Among 10 crystals that contain magnesium, one is sought whose minimum direct gap equals 3.5 eV, to within 0.1 eV. Candidates are calculated one after another with RPBE, using VASP 6.6.1.

Previous calculations have established the volume per atom of each candidate, and these values are summarized in the table.

```
candidate             volume per atom (Å³)
MgSiSbN (P3m1)                        20.7
MgSiN2 (P3m1)                         11.3
BaMg2Sb2 (P-3m1)                      34.2
MgO (wurtzite)                        12.5
SrMgTi2O6 (Fm-3m)                     12.1
MgGeO3 (R-3)                          10.4
Mg2CdO3 (P3m1)                        14.1
MgO2 (Pa-3)                           10.1
Mg2Si (antifluorite)                  22.0
MgO2 (R-3m)                           10.7
```

For crystals that contain magnesium, the minimum direct gap has been found in most cases to decrease as the volume per atom increases, which informs the selection of the next candidate.

The initial candidate, BaMg2Sb2, gives a value of 1.4 eV.

Because this value is below the target, the next calculation concerns MgSiSbN, whose volume per atom is smaller, at 20.7 Å³. It returns 0.2 eV.

Against the expectation from the rule of thumb, MgSiSbN gives a value further from the target. The volume per atom is therefore not the sole factor, and the search proceeds. As the result is too low, MgO2 (Pa-3) is chosen next, its volume per atom of 10.1 Å³ being smaller. It produces 3.9 eV.

Joining the last two results by a straight line indicates a volume per atom of roughly 11.2 Å³ for the target. The nearest remaining candidate is MgSiN2 (11.3 Å³), which gives 1.4 eV.

As the result is too low, MgGeO3 is chosen next, its volume per atom of 10.4 Å³ being smaller. It produces 3.6 eV.

The result matches the target of 3.5 eV, so this crystal is the one sought, found after five runs.